Here the goal is an effective hole mass of 1.60 mₑ, to within 0.05 mₑ, and the candidates are 8 crystals of space group Cm. Using r2SCAN in the unnamed code, we calculate them one at a time. These calculations start from structures that had already been relaxed with another method, r2SCAN+D3(BJ).

We can start from earlier results, which give the following values of band gap for the candidates.

| candidate | band gap (eV) |
|---|---|
| Zr2Se3S | 0.73 |
| Zr2SeS3 | 1.02 |
| NaHf2HO5 | 3.49 |
| Mo5Te2Se8 | 0.96 |
| NaZr2HO5 | 3.27 |
| In8TeSe6S | 0.83 |
| AlGa2In3Se3S3 | 1.28 |
| GeSn2Se5S | 0.63 |

The choice is guided by a pattern seen earlier in crystals of space group Cm. Those whose band gap is larger mostly have a larger effective hole mass.

Our first calculation, for Mo5Te2Se8, gives 1.03 mₑ.

The result is below the target, so we turn to a crystal with a larger band gap, namely AlGa2In3Se3S3 (1.28 eV), which gives 0.40 mₑ.

Contrary to the rule of thumb, AlGa2In3Se3S3 takes us further from the target. The band gap is clearly not the whole story, but the search continues. Since the value falls short, we look for a larger band gap and choose NaHf2HO5, with 3.49 eV. Its result is 1.57 mₑ.

This is the crystal we were looking for.